Question: at which biaxial strain in the (110) plane does the mean nearest-neighbour distance of MgZn2CdSe4 (P-42m) reach 2.5395 Å, within 0.0010 Å? Calculations with PBE in VASP 6.6.1 answer it. Only the settings 0, +0.8, +1.6 and +2.4 % are available for runs.

At +1.6 % the first run gives 2.5458 Å.

0 % is chosen next, because the value is too high and stretching a crystal usually moves its atoms apart. It gives 2.5332 Å.

A straight line through the last two runs reaches the target at about +0.80 %. The nearest available setting is +0.8 %, which gives 2.5393 Å.

That is within the tolerance. The search stops here, after three runs.

In order, the runs were as follows.

```
strain (%)  mean nearest-neighbour distance (Å)
1.6                                      2.5458
0                                        2.5332
0.8                                      2.5393
```